Which of 10 films with (100) faces has a band gap of 1.640 eV, within 0.080 eV? Candidates are calculated one at a time with PBEsol in Quantum ESPRESSO.

For each candidate, the mean nearest-neighbour distance is already known from earlier calculations and is shown in the table.

| candidate | crystal structure | film | mean nearest-neighbour distance (Å) |
|---|---|---|---|
| GeSnO4(100) | P-42_1m | 9.2 Å | 1.8972 |
| ZnSiN2(100) | Pna2_1 | 7.9 Å | 1.7464 |
| WMo(100) | Cmmm | 4.7 Å | 2.6420 |
| Li2CN2(100) | I4/mmm | 7.3 Å | 1.5394 |
| Zr2Si(100) | I4/mcm | 9.8 Å | 2.7099 |
| Ga2In3SbAs4(100) | Imm2 | 8.5 Å | 2.5424 |
| NiGe(100) | Pnma | 5.3 Å | 2.3271 |
| TiVSi2(100) | Immm | 5.1 Å | 2.5190 |
| CrO2(100) | P4_2/mnm | 6.6 Å | 1.8204 |
| TiSiO4(100) | C2/m | 8.9 Å | 1.7848 |

Among films with (100) faces, a larger mean nearest-neighbour distance has mostly gone together with a smaller band gap in earlier results, and the choice was made accordingly.

1. The search begins with Li2CN2(100), which gives 3.626 eV.
2. Since the value is too high, the next candidate should have a larger mean nearest-neighbour distance. NiGe(100) (2.3271 Å) is chosen and gives 0.000 eV.
3. A straight line through the last two results puts the target at a mean nearest-neighbour distance of about 1.9708 Å. Of the crystals left, GeSnO4(100) comes nearest, at 1.8972 Å, and gives 1.663 eV.

This is the crystal being searched for, and the search ends after three runs.